Screening crystals that contain tin for a chosen minimum direct gap

Target: a minimum direct gap of 1.120 eV (tolerance 0.100 eV) among 14 crystals that contain tin. I run r2SCAN in GPAW on one candidate after another. Before these calculations I had relaxed all crystal structures with rev-vdW-DF2. The candidates with their known mean atomic mass:

```json
[
  {"candidate": "SrSnF4", "structure": "P4/nmm", "mean atomic mass (u)": 47.05},
  {"candidate": "Sn2H2Se", "structure": "C2/m", "mean atomic mass (u)": 63.68},
  {"candidate": "Zn2SnTe3", "structure": "P3m1", "mean atomic mass (u)": 105.38},
  {"candidate": "SnO", "structure": "Pmn2_1", "mean atomic mass (u)": 67.35},
  {"candidate": "SnPbF4", "structure": "P4/nmm", "mean atomic mass (u)": 66.98},
  {"candidate": "MgSn3O4", "structure": "Amm2", "mean atomic mass (u)": 55.55},
  {"candidate": "GeSnO2", "structure": "Cmc2_1", "mean atomic mass (u)": 55.83},
  {"candidate": "SnSe2", "structure": "CdI2 type", "mean atomic mass (u)": 92.22},
  {"candidate": "SiSnC2", "structure": "P-3m1", "mean atomic mass (u)": 42.70},
  {"candidate": "SnPbSeS", "structure": "P3m1", "mean atomic mass (u)": 109.24},
  {"candidate": "TiSn2Se4S2", "structure": "P3m1", "mean atomic mass (u)": 73.92},
  {"candidate": "SnPbBr4", "structure": "P2/m", "mean atomic mass (u)": 107.59},
  {"candidate": "GeSnO2", "structure": "P4/nmm", "mean atomic mass (u)": 55.83},
  {"candidate": "GeSnTeSe", "structure": "Pm", "mean atomic mass (u)": 99.48}
]
```

Among crystals that contain tin, a higher mean atomic mass has mostly gone with a smaller minimum direct gap in earlier results, so I let the mean atomic mass guide my choice. I begin with SnO and get 2.340 eV. The result is too high. Next is SnSe2, with a mean atomic mass of 92.22 u, which is higher. It gives 1.178 eV. This is the crystal I was looking for, and the search ends after two runs.